# Selecting from crystals that contain cadmium by target mean nearest-neighbour distance

This brief searches 11 crystals that contain cadmium for a mean nearest-neighbour distance of 2.3697 Å within 0.0300 Å. Candidates are calculated one by one with PBE+D3(BJ) in VASP.

Listed below is the mean atomic mass of each candidate, known beforehand.

\begin{tabular}{lr}
\hline
candidate & mean atomic mass (u) \\
\hline
MgCdS10 (C2/m) & 38 \\
CdCl2 (P-3m1) & 61 \\
CdGeCl6 (R3) & 50 \\
Zn3CdO4 (P4mm) & 47 \\
Zn5CdTe6 (Amm2) & 100 \\
CdHg3I8 (P-42m) & 144 \\
CsCdBr3 (P6\_3/mmc) & 97 \\
HfCdCl6 (R3) & 63 \\
CdSnO2 (Cm) & 66 \\
ZnCd2Cl6 (C2/m) & 56 \\
CdPbO2 (Pmma) & 88 \\
\hline
\end{tabular}

Earlier results for crystals that contain cadmium show that those with a higher mean atomic mass mostly have a larger mean nearest-neighbour distance, which guides the choice.

1. Candidate one is HfCdCl6: 2.4835 Å.
2. Too high, so the search moves to a lower mean atomic mass and takes CdGeCl6, with 50 u. The result is 2.3675 Å.

That matches the target of 2.3697 Å within the tolerance, so this is the crystal looked for, found after two runs.